Which of the 8 crystals that contain indium has a Debye temperature of 321.5 K, to within 8.0 K? The Debye temperature is calculated for one candidate at a time with PET-OMat-S+D3(BJ) in UPET.

Earlier calculations give the following values of volume per atom for the candidates.

| candidate | structure | volume per atom (Å³) |
|---|---|---|
| AlIn2As2P | I-4m2 | 25.49 |
| In4Sb2AsP | P-42m | 30.94 |
| TaInC2 | P6_3mc | 15.27 |
| Al2InSbP2 | Imm2 | 24.33 |
| AlGaInP3 | Cm | 21.87 |
| InSb | wurtzite | 35.13 |
| CsInP2S6 | Imm2 | 26.57 |
| YScInN3 | Cmcm | 12.83 |

For crystals that contain indium, earlier calculations indicate that a lower Debye temperature mostly accompanies a larger volume per atom. The candidates are ranked accordingly.

1. The calculation for YScInN3, the first candidate, yields a Debye temperature of 592.6 K.
2. Since the value is too high, AlIn2As2P is tried next because of its larger volume per atom of 25.49 Å³. Its result is 283.9 K.
3. Linear estimate for the volume per atom at the target: about 23.95 Å³. Nearest remaining candidate: Al2InSbP2, at 24.33 Å³, giving 316.6 K.

At 316.6 K, the value for Al2InSbP2 is within tolerance, completing the search after three runs.